# Finding a target band gap among crystals of space group Cm that contain arsenic

Which of these 11 crystals of space group Cm that contain arsenic reaches a band gap of 0.938 eV, to within 0.050 eV? Candidates were calculated one by one, r2SCAN in VASP 6.6.1. Geometries come from an earlier relaxation with PBE.

Candidates with their known mean atomic mass:

| candidate | mean atomic mass (u) |
|---|---|
| Al4In3As6P | 66.64 |
| Al2Ga2SbAs3 | 67.49 |
| Ga3SbAsP | 72.80 |
| Ga4SbAs5 | 77.53 |
| AlGa5AsN5 | 43.38 |
| Sb4As2PNF2 | 71.99 |
| In3SbAsP | 95.35 |
| Al3SbAsP | 51.43 |
| Al12SbAs8P3 | 47.41 |
| GaB5As6 | 47.78 |
| Ag2As2Te3S3 | 84.46 |

Previous results for crystals of space group Cm that contain arsenic say that a higher mean atomic mass mostly means a smaller band gap, at least within this group. The search relies on that.

The first run, for In3SbAsP, gives 0.000 eV. Since the value is too low, a lower mean atomic mass is needed. Al2Ga2SbAs3, with 67.49 u, gives 0.949 eV. That is close enough to 0.938 eV to be within the tolerance, so this crystal is the one sought.